I wanted to find the biaxial strain in the (0001) plane at which TiWSe2S2 (P-6m2) has a mean nearest-neighbour distance of 2.5014 Å (tolerance 0.0020 Å), so I ran VASP with r2SCAN+D3(BJ) at several settings. Runs are possible only at -2.4, -1.2, 0, +1.2 and +2.4 %.

I began with 0 %, which gave 2.4812 Å. The value so far was too low. Since stretching a crystal usually moves its atoms apart, I knew which side to go to, and the next run at +1.2 % gave 2.4915 Å. From a linear estimate based on the last two results, the target should lie near +2.4 %. I ran the closest available setting, +2.4 %, and got 2.5023 Å. Close enough to the target, so I stopped here.